### Crystals that contain lithium with a desired Debye temperature

Among 10 crystals that contain lithium, we seek one with a Debye temperature of 175.0 K ± 20.0 K, computing candidates in turn with r2SCAN using the unnamed plane-wave code.

Each candidate's mean nearest-neighbour distance, taken from earlier calculations, is listed in the table.

| candidate | mean nearest-neighbour distance (Å) |
|---|---|
| Li8SnO6 (P6_3cm) | 1.942 |
| Li2GeSe3 (Cm) | 2.339 |
| Li2TiAl (Heusler) | 2.672 |
| LiCd3 (Cu3Au type) | 3.047 |
| LiAl2Rh (Heusler) | 2.595 |
| Li8GeO6 (P6_3cm) | 1.877 |
| LiIr2Si (Heusler) | 2.498 |
| Sr2LiRuO6 (I4/m) | 2.037 |
| LiHf2 (I4/mmm) | 3.028 |
| LiNbO3 (R-3) | 1.936 |

Among crystals that contain lithium, a larger mean nearest-neighbour distance has mostly gone with a lower Debye temperature in earlier results, and this guides the search.

1. We start with Li8GeO6, whose Debye temperature comes out as 721.7 K.
2. Too high. A larger mean nearest-neighbour distance is needed, so LiCd3 (mean nearest-neighbour distance 3.047 Å) is calculated, giving 178.2 K.

This crystal meets the target of 175.0 K, ending the search after two runs.